Goal: a formation energy of -0.4406 eV/atom, within 0.1000 eV/atom, among 10 crystals that contain potassium. One candidate per run, calculated with MACE-MPA-0 in MACE.

The volume per atom of every candidate is known from earlier calculations and is listed below.

| candidate | structure | volume per atom (Å³) |
|---|---|---|
| KLaTi2O6 | Amm2 | 12.28 |
| KLi6BiO6 | R-3m | 11.31 |
| K2Zn2O3 | P2_1/c | 15.68 |
| KCSN | Pbcm | 22.21 |
| KYTi2O6 | P4/mmm | 11.84 |
| KScSn2O6 | P4/mmm | 13.15 |
| K4AgAuBi2 | C2/m | 36.41 |
| K2TaNbO6 | R3m | 13.41 |
| RbKNb2O6 | R3m | 14.07 |
| CsKMnH6 | F-43m | 17.73 |

The choice is guided by earlier results for crystals that contain potassium: a larger volume per atom there mostly comes with a higher formation energy.

The search starts with K2TaNbO6, whose formation energy comes out as -2.7088 eV/atom.

This is too low, so the next candidate has a larger volume per atom: KCSN, with 22.21 Å³. It gives -0.5034 eV/atom.

The target is met by KCSN with -0.5034 eV/atom, after two runs.